This section identifies which of 13 crystals of space group I-4 has a longitudinal speed of sound of 6.0 km/s, within 0.2 km/s. We calculated candidates one by one with PBE in VASP. Earlier calculations provide the volume per atom for all candidates. The table lists them.

```
candidate   volume per atom (Å³)
MgCdGe2As4                25.903
LiCdPO4                   13.769
ZnGaInTe4                 33.242
GaInCdSe4                 28.387
LiPbBO4                   12.163
Ga2CdS4                   23.534
Si9Ge                     20.717
Ga2CdSe4                  27.015
AlGa4P5                   20.851
Zn2SiGeP4                 19.912
Ga2CdTe4                  33.663
Mg2SiSnP4                 23.293
Si9Sn                     21.674
```

For crystals of space group I-4, earlier results show that the longitudinal speed of sound is mostly lower where the volume per atom is larger. The search made use of this.

Si9Ge was calculated first. It gives 8.0 km/s. The result exceeds the target. GaInCdSe4, with its larger volume per atom of 28.387 Å³, gives 3.1 km/s. The linear estimate for the volume per atom is 23.848 Å³. Among those left, Ga2CdS4 is closest, at 23.534 Å³. Its value is 4.2 km/s. The value is too low. The next candidate, AlGa4P5, has a smaller volume per atom of 20.851 Å³ and gives 6.3 km/s. A straight line through the last two results points to a volume per atom near 21.234 Å³. The nearest candidate left is Si9Sn (21.674 Å³), and it gives 7.4 km/s. For Si9Sn, the value went the wrong way. The volume per atom alone does not decide the result. To lower the result, we chose Mg2SiSnP4, whose volume per atom is larger (23.293 Å³). This gives 6.1 km/s. This crystal meets the target of 6.0 km/s, and the search ends.